The mean nearest-neighbour distance of Sb2Te3 (R-3m) should come to 3.0787 Å, within 0.0010 Å. Calculations in the unnamed plane-wave code with rVV10 show at which shear strain between [1-100] and [11-20] this happens. Runs are possible only at 0, +1.2, +2.4 and +3.6 %.

We start at 0 % and get 3.0988 Å. The first run sits at an end of the available range, and its value is too high. This leaves settings on one side only. The next run uses +2.4 % and gives 3.0854 Å. A straight line through the last two runs reaches the target near +3.6 %. The nearest available setting is +3.6 %, which gives 3.0788 Å. This lies within the tolerance, so the search ends after three runs.